Locating the pressure at which Zn2CdHgS4 (Cm) reaches a set lattice parameter c

We want the pressure at which Zn2CdHgS4 (Cm) has a lattice parameter c of 6.857 Å, to within 0.010 Å. The runs use r2SCAN in VASP 6.6.1. The available settings are 0, 1.5, 3 and 6 GPa. There are no runs at any other setting.

The first run is at 3 GPa and gives 6.750 Å. Current value: too low. The physics says that pressure usually shortens the lattice parameters, so the next setting is 1.5 GPa, and it yields 6.805 Å. A linear estimate from the last two runs gives about 0.1 GPa. The closest available setting is 0 GPa, and it gives 6.864 Å. That meets the target of 6.857 Å within the tolerance, which ends the search.